**Locating a wanted mean nearest-neighbour distance among crystals of space group P3m1**

To find a mean nearest-neighbour distance of 1.960 Å, within 0.020 Å, among 14 crystals of space group P3m1, we evaluate the candidates one at a time with PBEsol in Quantum ESPRESSO 7.5.

The table below lists the mean atomic mass of each candidate, which is already known.

```
candidate   mean atomic mass (u)
Ti2MoCN2                   38.62
Al4PN3                     22.62
Ge11Pb5                   114.68
InAgSe2                    95.16
AlCoAg2                    75.41
CdHgS2                     94.28
B3SbAs2                    50.67
Zn3Pb3Te5S                123.98
MgZnSe2                    61.91
MgBeSe2                    47.81
AlGa5As2N4                 48.46
ZnHgPbSe3                 118.35
TiWCN                      64.43
Ir3Ru7                    128.42
```

For crystals of space group P3m1, earlier results link a higher mean atomic mass to a larger mean nearest-neighbour distance in most cases, and the search relies on this link. For the first candidate, Ti2MoCN2, the calculation gives 2.100 Å. The value lies above the target, and Al4PN3, with a lower mean atomic mass of 22.62 u, comes next. The calculation yields 1.949 Å. This crystal fits the target of 1.960 Å, and the search concludes after two runs in total.